### How to screen crystals of space group C2 for a target effective hole mass

This search goes through 11 crystals of space group C2 to find one with an effective hole mass of 0.275 mₑ, within 0.060 mₑ. The effective hole mass is calculated with PBE in VASP 6.6.1, one candidate at a time. The table below collects the band gap for all candidates, known from earlier calculations.

```
candidate       band gap (eV)
Al6SbAs2P3                1.0
NaGaP2S7                  2.0
Zn2GeP2I2                 0.8
ZnCdP2O7                  3.2
Na6TeSCl2                 2.1
RbTlBi2O4                 2.0
MgZn3Si2Sn2N8             1.4
Mg3Zn2CdHg2Te8            0.9
YSc2Ga2InN6               1.7
Si2GeSn3N8                0.9
Al2Ga2As3N                0.4
```

For crystals of space group C2, earlier results show a common pattern: when the band gap is larger, the effective hole mass is mostly larger as well. Let's use that to pick candidates.

The first candidate is Na6TeSCl2, and its effective hole mass comes out as 1.317 mₑ.

Because the result is too high, we choose Al6SbAs2P3, whose band gap of 1.0 eV is smaller. Its result is 0.305 mₑ.

This is the crystal we were looking for, so the search is finished.